We sought, among 8 crystals of two elements, a crystal with an effective hole mass of 1.3 mₑ to within 0.1 mₑ. Candidates were calculated one after another with mTASK using VASP. All structures used here were relaxed beforehand with r2SCAN+D3(BJ). Values of the band gap from earlier calculations are collected for all candidates in the following table.

| candidate | band gap (eV) |
|---|---|
| SnF4 (C2/c) | 4.9 |
| CO2 (Pnma) | 9.9 |
| Se2C (Pnma) | 3.1 |
| CS2 (Pnma) | 4.0 |
| HgS (Pnma) | 2.4 |
| HgSe (Pnma) | 1.8 |
| SnO (Pmn2_1) | 2.4 |
| Te2C (Pnma) | 1.4 |

The choice of candidates was guided by earlier results for crystals of two elements, in which a larger band gap mostly goes with a larger effective hole mass.

The calculation for SnF4, taken first, gives 2.0 mₑ. With the value above the target, the search moved to Se2C, a crystal with a smaller band gap (3.1 eV), which gives 1.3 mₑ. This crystal thus satisfies the target of 1.3 mₑ within the tolerance and is the one sought.